Crystals that contain nitrogen: identification of a crystal with a target density

The task is to find which of 9 crystals that contain nitrogen has a density of 4.905 g/cm³, within 0.300 g/cm³. The density is calculated for one candidate at a time with vdW-DF-cx in SIESTA 5.4.2.

For all candidates the mean atomic mass is available in advance:

| candidate | mean atomic mass (u) |
|---|---|
| Si3N4 (P6_3/m) | 20.0 |
| Hf5NbN6 (P2/m) | 89.1 |
| Ti2V3MoN6 (P3m1) | 35.7 |
| Zr2Hf2CN3 (C2/m) | 74.2 |
| Sc5In2N7 (C2/m) | 39.5 |
| Sc2Al3InN6 (Cm) | 30.8 |
| HfMoN2 (C2/m) | 75.6 |
| Ca3BiN (Pm-3m) | 68.6 |
| AlPN2 (P-6m2) | 21.5 |

For crystals that contain nitrogen, earlier results indicate that a higher mean atomic mass mostly goes with a higher density. The next candidate is chosen on this basis.

1. For Hf5NbN6, the first candidate, the calculated density is 12.965 g/cm³.
2. The result exceeds the target. The next candidate has a lower mean atomic mass: Sc2Al3InN6 (30.8 u), which gives 4.983 g/cm³.

This meets the target of 4.905 g/cm³, so the search ends with this crystal after two runs.